Locating the biaxial strain in the (001) plane at which Y2ZnRh (P4/mmm) reaches a target in-plane stress

For Y2ZnRh (P4/mmm), we vary the biaxial strain in the (001) plane until the in-plane stress matches 1.9 GPa within 0.4 GPa. All runs use PBE in GPAW. The available settings are limited to -3, -1.5, +1.5 and +3 %.

A first run at −1.5 % gives a value of −1.6 GPa. The current value is too low. Since more stretching needs more tensile stress, the next run uses +1.5 % and gives 1.9 GPa. The search therefore ends after two runs, since the result falls within the tolerance.